## Tuning the shortest interatomic distance of ZnS (wurtzite) by isotropic strain

At which isotropic strain does the shortest interatomic distance of ZnS (wurtzite) come to 2.274 Å, within 0.001 Å? We answer this with calculations using r2SCAN in the unnamed code. Runs are possible only at -2.71, -2.62, -1.69, -1.24, -0.85, 0 and +5.88 %, and the search therefore stays within this set.

The first run, at 0 %, gives 2.334 Å. The current value is too high. Since stretching the lattice lengthens the bonds, the search moves to -1.24 %, which gives 2.306 Å. From a linear estimate through the last two points, the target lies at about -2.657 %. At the nearest setting, -2.62 %, we find 2.274 Å. This lies within the tolerance, and the search ends after three runs.